Adjusting the pressure to give TaAlCo (Cmmm) a chosen mean nearest-neighbour distance

Here I looked for the pressure that gives TaAlCo (Cmmm) a mean nearest-neighbour distance of 2.637 Å, allowing a deviation of 0.001 Å. All runs used PBEsol in VASP 6.6.1. Since the calculations can only be done at 0, 1.5, 3 and 4.5 GPa, the question really comes down to which of these settings gets closest.

I started at 0 GPa, which gives 2.651 Å. The current result is too high, and pressure usually brings the atoms closer together. Putting those two together, the next setting to try was 3 GPa. It gave 2.637 Å. That is close enough to 2.637 Å, so no further runs were needed.